I wanted to find the pressure at which the minimum direct gap of AlGaAg2O4 (C2/m) reaches 1.254 eV, within 0.020 eV, using PBEsol calculations in VASP. I can only run calculations at the following settings: 0, 5, 10, 15 and 20 GPa.

At 0 GPa, the first result was 1.122 eV. Because the first result was too low at the extreme setting, only one side of the range is left to search. I took 5 GPa next and obtained 1.252 eV. The result lies within the tolerance of the target, so no further runs are needed.